Goal: a volume per atom of 31.825 Å³ ± 0.010 Å³ for ZnCd2Te3 (I-4m2), by varying the strain along [001] under uniaxial stress. Calculations: PBEsol, VASP 6.6.1. The calculations can be run at -3, -2, -1 and 0 % and at no other setting.

A first run at 0 % yields 32.033 Å³. Because stretching a crystal usually gives it more volume, a value that is too high calls for -2 %. Result: 31.899 Å³. The last two runs, joined by a straight line, point to about -3.1 %. At -3 %, the closest available, the result is 31.831 Å³. This matches 31.825 Å³ within the tolerance. The search ends after three runs.